At which pressure does the minimum direct gap of AlAgTe2 (I-42d) reach 1.91 eV, within 0.02 eV? Calculations with r2SCAN in VASP 6.6.1 answer this. Calculations are available only at 0, 1.5, 3 and 4.5 GPa.

A first run at 0 GPa yields 1.68 eV. Too low at the end of the range: the first run leaves only one side to search. Running 1.5 GPa next gives 1.81 eV.

A straight line through the last two runs reaches the target at about 2.7 GPa. The nearest available setting, 3 GPa, gives 1.92 eV. That is close enough to 1.91 eV. The search needed three runs in all.